## Finding the thickness of a film with (11-20) faces at which BaSi2 (P-3m1) reaches a target surface energy

This search varies the thickness of a film with (11-20) faces for BaSi2 (P-3m1) until its surface energy comes within 0.007 J/m² of 0.583 J/m². Each run uses PBEsol in ABINIT 10.8.3. Runs are possible only at 4, 6.1, 8.1 and 10.1 Å.

The first try uses 10.1 Å and yields 0.562 J/m². The opening run takes an extreme setting. Its value comes out too low, so only the settings on one side stay in play. Next is 6.1 Å, which gives 0.661 J/m². Since the results at 6.1 Å and 10.1 Å bracket the target, we try 8.1 Å in between and get 0.586 J/m². This lies within the tolerance, so the search ends after three runs.

Here are the runs, listed in the order in which they were carried out.

| thickness (Å) | surface energy (J/m²) |
|---|---|
| 10.1 | 0.562 |
| 6.1 | 0.661 |
| 8.1 | 0.586 |